Finding the pressure that gives TlBi (CsCl type) the Fermi velocity we want

We want the pressure at which the Fermi velocity of TlBi (CsCl type) reaches 11.79 ×10⁵ m/s, within 0.01 ×10⁵ m/s, and we find it with revPBE+D3(BJ) calculations in VASP. We can only run calculations at 0, 0.5, 1 and 1.5 GPa, so those are the settings we have to work with.

We start at 0 GPa and get 11.52 ×10⁵ m/s.

Starting at an end of the range, we get a value that is too low. That leaves one direction to search in. 0.5 GPa comes next and gives 11.62 ×10⁵ m/s.

A straight line through the last two runs hits the target at about 1.35 GPa. The nearest setting we can use is 1.5 GPa, and it gives 11.79 ×10⁵ m/s.

So 1.5 GPa is our answer, with 11.79 ×10⁵ m/s. It takes three runs to get there.